The task is to pick from 13 magnesium-doped crystals that contain oxygen one whose change in volume per atom is -1.167 %, to within 0.100 %. I run PBE calculations in Quantum ESPRESSO for one candidate after another.

Earlier calculations give the distance to the site's neighbours of each candidate, as listed below.

| candidate | crystal structure | defect | mean distance to neighbours (Å) |
|---|---|---|---|
| Zn3Cd2O5 | R3m | Mg-doped, cell of 30 atoms | 2.020 |
| Zn2Al3GaO8 | R-3m | Mg-doped, cell of 28 atoms | 1.973 |
| LiNiO2 | I4_1/amd | Mg-doped, cell of 32 atoms | 2.037 |
| AlAgO2 | R-3m | Mg-doped, cell of 28 atoms | 2.069 |
| Li2NbMn3O8 | C2/m | Mg-doped, cell of 28 atoms | 2.105 |
| NaLiTa2O6 | R3 | Mg-doped, cell of 40 atoms | 2.196 |
| TiFeO3 | R3c | Mg-doped, cell of 40 atoms | 2.098 |
| Y2O3 | Ia-3 | Mg-doped, cell of 40 atoms | 2.236 |
| FeBO3 | R-3c | Mg-doped, cell of 40 atoms | 2.125 |
| LiAlO2 | P4_12_12 | Mg-doped, cell of 32 atoms | 2.027 |
| NaLiAl2O4 | Pc | Mg-doped, cell of 32 atoms | 2.073 |
| Al2GaInO6 | R3 | Mg-doped, cell of 40 atoms | 2.136 |
| NaLiNb2O6 | R3 | Mg-doped, cell of 40 atoms | 2.172 |

Among magnesium-doped crystals that contain oxygen, a larger distance to the site's neighbours has mostly gone with a smaller change in volume per atom in earlier results, and this guides my choice.

I start with Mg-doped TiFeO3, whose change in volume per atom comes out as 0.201 %.

Too high. I move to a larger distance to the site's neighbours and choose Mg-doped NaLiNb2O6 (2.172 Å), which gives -0.550 %.

A straight line through the last two results puts the target at a distance to the site's neighbours of about 2.233 Å. Of the crystals left, Mg-doped Y2O3 comes nearest (2.236 Å), and it gives -1.132 %.

With this I have found the crystal for the target of -1.167 % after three runs.